**Determination of the biaxial strain in the (110) plane at which LaNiBN (P4/nmm) attains a specified density**

The biaxial strain in the (110) plane at which the density of LaNiBN (P4/nmm) reaches 6.890 g/cm³, within 0.010 g/cm³, is sought. It is determined by calculations with r2SCAN in the unnamed plane-wave code. Calculations are available only at the settings 0, +0.8, +1.6 and +2.4 %.

At 0 %, a value of 7.112 g/cm³ is obtained.
A value that is too high has been obtained up to this point. Given that stretching a crystal usually lowers its density, the next run is made at +1.6 %. The result is 6.967 g/cm³.
On a straight line through the last two results the target lies near +2.45 %. This is approximated by +2.4 %, which gives 6.891 g/cm³.
The result agrees with the target, 6.890 g/cm³, to within the tolerance. The search is therefore stopped.